The biaxial strain in the (0001) plane at which GaInAsP (R3m) reaches the mean nearest-neighbour distance I was after

At which biaxial strain in the (0001) plane does the mean nearest-neighbour distance of GaInAsP (R3m) come to 2.4805 Å, within 0.0007 Å? I tried to answer this with GFN1-xTB calculations in tblite. The settings available to me were limited to -1.5, -0.75, 0, +0.75 and +1.5 %.

At 0 %, the result is 2.4751 Å. So far the value was too low. It is well established that stretching a crystal usually moves its atoms apart, so the next setting to try was +1.5 %, and it gave 2.4821 Å. The target falls somewhere between 0 % and +1.5 %. At +0.75 %, between the two, I get 2.4786 Å. Neither +0.75 % nor +1.5 % comes close enough, even though these neighbouring settings bracket the target of 2.4805 Å. Of the two, +1.5 % gets nearer, with 2.4821 Å. Drawing a straight line between their results, I estimate the target would be reached at about +1.16 %.